**Searching among films with (11-20) faces for a wanted ionisation energy**

Which of 14 films with (11-20) faces has an ionisation energy of 9.4 eV, within 0.1 eV? To find out, the ionisation energy is calculated for one candidate at a time with HSE06@PBE in GPAW 26.7.0. The structures used here were not relaxed with the same method but had been relaxed beforehand with PBEsol.

The band gap of every candidate is already known from earlier calculations, as the following table shows.

```
candidate,crystal structure,film,band gap (eV)
AlGa2N3(11-20),P3m1,9.5 Å,3.160
KBrF6(11-20),R-3,11.3 Å,5.042
InAlSb2(11-20),P3m1,11.2 Å,1.331
GaAlN2(11-20),R3m,4.7 Å,2.622
Al2InAs3(11-20),P3m1,6.2 Å,0.951
TlBiTe2(11-20),R-3m,9.0 Å,1.011
La2SeO2(11-20),P-3m1,8.1 Å,3.324
Ca2NCl(11-20),R-3m,5.4 Å,1.505
ZnS(11-20),P6_3mc,5.7 Å,3.883
MgZnHgS3(11-20),P3m1,6.0 Å,2.991
Cd2PI(11-20),P3m1,6.5 Å,2.284
Y2AlInN4(11-20),P3m1,7.2 Å,2.228
Cd2TeSe(11-20),P3m1,4.4 Å,2.934
Zn2Cd2TeS3(11-20),–,"8 Å, Te at the surface",3.118
```

Since earlier results for films with (11-20) faces show that a larger band gap mostly goes with a higher ionisation energy, the band gap of each candidate serves as a guide in choosing which one to try.

We start with La2SeO2(11-20), for which the calculation gives 4.7 eV.

Since the value lies below the target, we turn to a crystal with a larger band gap, namely KBrF6(11-20) with 5.042 eV, and obtain 9.4 eV.

With that, the search is over, since this crystal matches the target within the tolerance after two runs.